The goal is the biaxial strain in the (010) plane at which Sn4Se5S3 (Cm) has an in-plane stress of -1.52 GPa, to within 0.20 GPa. Each run uses r2SCAN in VASP. Runs are possible only at -2, -1, +1 and +2 %.

The first setting tried is +2 %. It yields 1.62 GPa.

The result is too high, and more stretching needs more tensile stress. So +1 % is the next setting. It yields 0.82 GPa.

By a linear estimate, the target lies at about -1.9 %. The closest available setting is -2 %, and it gives -1.89 GPa.

Since the target falls between the values at -2 % and +1 %, -1 % comes next. This gives -0.94 GPa.

Between -2 % and -1 % there is no further setting to try. Their results enclose -1.52 GPa but lie outside the tolerance. -2 % comes closest, with -1.89 GPa. Interpolating gives roughly -1.6 %.